Question: which of 14 crystals of three elements has a maximum zone-centre phonon frequency without LO shift of 543.8 cm⁻¹, within 20.0 cm⁻¹? We calculate the maximum zone-centre phonon frequency without LO shift with PET-OMat-S in UPET, one candidate at a time. Known bulk moduli of the candidates, from earlier calculations:

| candidate | structure | bulk modulus (GPa) |
|---|---|---|
| Ta5MoN6 | P-6m2 | 343 |
| GeSn3C2 | Pm | 77 |
| Mn3CoSi4 | R3 | 167 |
| Y3VO6 | P-62m | 107 |
| CoMoGe2 | P2_1 | 158 |
| HgPb4Se5 | I4/mmm | 45 |
| Na2InTl | F-43m | 16 |
| ZrSiC2 | Pm | 177 |
| Nb6ZnNi | Pm-3 | 160 |
| AlNiCu | P3m1 | 134 |
| Ru2WMo | P4/mmm | 275 |
| Rb3BrCl2 | P-6m2 | 13 |
| CdSnS2 | R-3m | 61 |
| TiNb6N7 | R-3m | 274 |

The choice is guided by earlier results for crystals of three elements, in which a higher bulk modulus mostly meant a higher maximum zone-centre phonon frequency without LO shift. Starting with Na2InTl, we get a maximum zone-centre phonon frequency without LO shift of 150.3 cm⁻¹. The value falls short. A higher bulk modulus should help, so ZrSiC2, at 177 GPa. It gives 881.0 cm⁻¹. Join the last two results with a straight line and the target falls at a bulk modulus near 103 GPa. We take Y3VO6, with 107 GPa, and get 630.3 cm⁻¹. On a straight line through the last two points, the target needs a bulk modulus of roughly 83 GPa. Nearest among those left: GeSn3C2, at 77 GPa. It gives 547.5 cm⁻¹. This is the crystal that was sought, with a value matching 543.8 cm⁻¹.